One candidate at a time, PET-OMat-S runs in UPET 0.3.1 look for a crystal among 13 crystals that contain nitrogen with a bulk modulus of 86.06 GPa, within 8.00 GPa. The formation energy of every candidate is known from earlier calculations and listed below.

<table>
<tr><th>candidate</th><th>structure</th><th>formation energy (eV/atom)</th></tr>
<tr><td>Sc2AlGa3N6</td><td>P2/m</td><td>-0.812</td></tr>
<tr><td>YAlIn2N4</td><td>Pm</td><td>-0.620</td></tr>
<tr><td>Y2CN</td><td>R-3m</td><td>-0.885</td></tr>
<tr><td>Hf2CrCN2</td><td>P3m1</td><td>-1.145</td></tr>
<tr><td>Al2Ga4P3N3</td><td>Pm</td><td>-0.448</td></tr>
<tr><td>ZrNbW2N4</td><td>Pmm2</td><td>-0.758</td></tr>
<tr><td>Zr2HfTaNb2N6</td><td>P3m1</td><td>-1.384</td></tr>
<tr><td>Hf3Nb5N8</td><td>Pmm2</td><td>-1.337</td></tr>
<tr><td>AlIn2P2N</td><td>P3m1</td><td>-0.168</td></tr>
<tr><td>Al5In3P4N4</td><td>Cm</td><td>-0.460</td></tr>
<tr><td>Al2GaBN4</td><td>Aem2</td><td>-0.998</td></tr>
<tr><td>Mn6PtIrN2</td><td>P4/mmm</td><td>-0.334</td></tr>
<tr><td>ScAl3GaInN6</td><td>Cm</td><td>-1.043</td></tr>
</table>

For crystals that contain nitrogen, earlier results suggest that the bulk modulus is mostly lower where the formation energy is higher, so the choice follows the formation energy.

The search starts with Y2CN, which gives 130.79 GPa.

This is too high. The next candidate should have a higher formation energy. YAlIn2N4, at -0.620 eV/atom, gives 126.14 GPa.

To come down, the next choice is Al2Ga4P3N3, whose formation energy of -0.448 eV/atom is higher. It gives 102.83 GPa.

A straight line through the two latest results reaches the target at a formation energy of about -0.324 eV/atom. Next is Mn6PtIrN2, the closest left at -0.334 eV/atom, giving 89.56 GPa.

This crystal is the one the search was looking for.